We search 12 crystals of space group P3m1 that contain tin for one whose mean nearest-neighbour distance equals 2.35 Å within 0.02 Å. Each candidate in turn gets a calculation with PBE in the unnamed plane-wave code.

The following table shows the mean atomic mass, known in advance for every candidate.

| candidate | mean atomic mass (u) |
|---|---|
| Si4Ge2SnC | 48.54 |
| ZrSiSnC | 62.51 |
| KTlSnF6 | 52.91 |
| SnGeSiC | 57.86 |
| Cu2Au4Pd3Sn3 | 132.53 |
| Si3SnC2 | 37.83 |
| RbTlSnF6 | 58.06 |
| TaSi2SnC2 | 63.31 |
| CsTlSnF6 | 63.33 |
| MgZn4SnO6 | 41.71 |
| Ni7Si2Sn2 | 64.04 |
| CuAuSnBi | 147.05 |

To choose among the candidates, the search uses what earlier results show for crystals of space group P3m1 that contain tin, namely that a higher mean atomic mass mostly comes with a larger mean nearest-neighbour distance.

We begin with ZrSiSnC and obtain 2.30 Å. Since the value is too low, we choose Ni7Si2Sn2, with a higher mean atomic mass of 64.04 u. The calculation gives 2.36 Å. With this result, the search has found the crystal it needs.